The aim is to find, among 10 crystals that contain lutetium, one with a mean nearest-neighbour distance of 2.7421 Å, within 0.0300 Å. Candidates are calculated one after the other with HSE06 in the unnamed code. For each candidate, the mean atomic mass is known in advance. The table lists it.

```
candidate,mean atomic mass (u)
LaLuSe3 (Pnma),110.16
Lu2BiP (P4/nmm),147.47
Lu2BiN (P4/nmm),143.23
Lu2TaN3O (Immm),84.13
Lu2BiAs (P4/nmm),158.46
LuScV2O8 (I-4m2),37.48
La3LuAl4O12 (Im-3m),44.58
LuAlO3 (cubic perovskite),49.99
Lu3Sb2S (P-3m1),133.41
Lu2C (R-3m),120.65
```

Previous results on crystals that contain lutetium indicate that the mean nearest-neighbour distance is mostly larger when the mean atomic mass is higher. This trend directs the search.

1. For LuScV2O8, the first candidate, the mean nearest-neighbour distance is 1.7779 Å.
2. The value is too low. The candidate Lu2BiN has a higher mean atomic mass, 143.23 u, and its result is 2.4510 Å.
3. Below target, so the next candidate is Lu2BiAs, with a higher mean atomic mass of 158.46 u. It gives 2.7908 Å.
4. Linear estimate from the last two results: a mean atomic mass of about 156.28 u. The closest remaining candidate is Lu2BiP, at 147.47 u. Result: 2.7356 Å.

With this result inside the tolerance, the crystal is identified and the search is complete after four runs.